We now use UPET and PET-OMAD-S to find out at what biaxial strain in the (001) plane the density of BaS (rock salt) comes to 4.285 g/cm³, allowing a tolerance of 0.010 g/cm³. We are limited to a fixed set of settings here, namely -2, -1, 0, +1 and +2 %, so no other values can be chosen.

Starting at 0 %, we obtain 4.403 g/cm³. At the moment the value is too high. It helps to recall that stretching a crystal usually lowers its density. Following this, we choose +1 %, and the result is 4.330 g/cm³.

A linear estimate from the last two runs points to about +1.6 %. The nearest setting we can use is +2 %, and it gives 4.260 g/cm³. Between the neighbouring settings +1 % and +2 %, the result passes the target of 4.285 g/cm³, yet neither lands within the tolerance. The search therefore ends without a match. The nearest result is 4.260 g/cm³, for +2 %, and interpolating in a straight line puts the target at about +1.6 %.

For reference, here are all of the runs from this example, in the order we made them.

\begin{tabular}{lr}
\hline
strain (\%) & density (g/cm³) \\
\hline
0 & 4.403 \\
1 & 4.330 \\
2 & 4.260 \\
\hline
\end{tabular}